## Finding the share of Ga replaced by Al that gives Ga3As2P (Imm2) a chosen lattice parameter a

The aim is a lattice parameter a of 4.0090 Å for Ga3As2P (Imm2), within 0.0004 Å, and the setting to vary is the share of Ga replaced by Al. Each run is a PET-OMat-S calculation in UPET. For this question I work with the settings 0, 16.7, 66.7, 83.3 and 100 % only, because those are the ones at which a run can be done.

To start, I take 16.7 % and get 4.0081 Å. Too low, then. I do not yet know which way to move, so I try 66.7 %, which gives 4.0054 Å.

A straight line through the last two runs reaches the target at about 0 %. The nearest setting available is 0 %, which gives 4.0102 Å. I cannot reach 4.0090 Å with the settings available. The neighbours 0 % and 16.7 % bracket it without either being within the tolerance. My best choice is 16.7 %, with 4.0081 Å, and a straight line between the two results suggests about 10 %.

The next table gathers the runs described so far, listed in the order I ran them.

```
share replaced (%)   a (Å)
16.7                4.0081
66.7                4.0054
0                   4.0102
```